# Locating a target density for NaCl (rock salt) by scanning the share of Cl replaced by Br

This work finds, by PBE calculations with CP2K, the share of Cl replaced by Br for which the density of NaCl (rock salt) equals 2.59 g/cm³ to within 0.05 g/cm³. We considered exclusively the values 0, 25, 50, 75 and 100 %.

The first run, at 0 %, gives 2.07 g/cm³.
Starting from the outermost setting produced a result that was too low. This leaves one side of the range, and 50 % is tried next, giving 2.59 g/cm³.
The result agrees with the target of 2.59 g/cm³ within the tolerance, and the search is complete.